# Tuning the band gap of SiGe5N8 (Pm) by biaxial strain in the (010) plane

To determine the biaxial strain in the (010) plane that gives SiGe5N8 (Pm) a band gap of 2.28 eV (within 0.03 eV), I performed calculations with BLYP in VASP 6.6.1. Before these calculations, I relaxed the structures with a different method, r2SCAN. Calculations are available only at the following settings: -0.75, 0, +0.75 and +1.5 %.

A first calculation at 0 % yields 2.65 eV. Being above the target, this result calls for a second run to establish the direction. At +0.75 % I obtain 2.47 eV. Drawing a straight line through the two most recent points, I expect the target at about +1.54 %. The nearest setting I can use is +1.5 %, giving 2.27 eV. This lies within the tolerance of the target, so I end the search here, after three runs.